We looked for the biaxial strain in the (100) plane at which the mean nearest-neighbour distance of WMoSi3Ge (Amm2) comes to 2.634 Å, give or take 0.001 Å. All runs were done with PET-OMat-S in UPET. We only have calculations at -0.5, 0, +0.5 and +1 %, so those are the settings to choose from.

A first calculation at 0 % comes out at 2.624 Å.

So far the result is too low. We know that stretching a crystal usually moves its atoms apart, so the search moves to +1 %. That run gives 2.634 Å. This lands within the tolerance around the target of 2.634 Å, so no further runs are needed.